# Locating a target maximum zone-centre phonon frequency without LO shift among crystals of space group Cmmm

The question here is which of 12 crystals of space group Cmmm has a maximum zone-centre phonon frequency without LO shift of 584 cm⁻¹, within 10 cm⁻¹. The maximum zone-centre phonon frequency without LO shift is calculated with PET-MAD-S 1.6 in UPET 0.3.1, one candidate at a time. The candidates and their known mean atomic mass are these:

```
candidate	mean atomic mass (u)
NbAsF	62
MoTe2Se9	88
NbBiSe4	103
ZrTi2NbN4	42
Hf3MoN4	86
GaIn3S4	68
Al2CuRu	55
V4C3	34
ZrNbMo2N4	54
TiTaSi2	71
TiMo3	84
ZrTaCo4Si4	62
```

For crystals of space group Cmmm, a higher mean atomic mass mostly goes with a lower maximum zone-centre phonon frequency without LO shift, as earlier results show. We use this to choose among the candidates.

The search opens with GaIn3S4, whose maximum zone-centre phonon frequency without LO shift is 232 cm⁻¹. The value lies below the target, so the next candidate should have a lower mean atomic mass. We choose V4C3 (34 u) and obtain 763 cm⁻¹. Following a straight line through the previous two results leads to a mean atomic mass of about 45 u, so the next candidate is ZrTi2NbN4, at 42 u. It gives 590 cm⁻¹. The result agrees with 584 cm⁻¹ within the tolerance, so this is the crystal that was sought.